Finding the biaxial strain in the (001) plane that gave Zr2TaCo2Si3 (Cmc2_1) a set mean nearest-neighbour distance

Task: find the biaxial strain in the (001) plane at which the mean nearest-neighbour distance of Zr2TaCo2Si3 (Cmc2_1) reached 2.447 Å, within 0.002 Å. Calculations were run with PET-OMat-S in UPET. We could run the calculations at -1.6, -0.8, 0, +0.8 and +1.6 %, and at no other settings.

The series began at −0.8 %, with a result of 2.423 Å. So far the result was too low. It is known that stretching a crystal usually moves its atoms apart. On that basis +0.8 % was chosen next. It gave 2.440 Å. Fitting a straight line to the last two runs gave about +1.46 %. The closest setting on hand, +1.6 %, was run next and gave 2.448 Å. That met the target within the tolerance. The search was closed after three runs.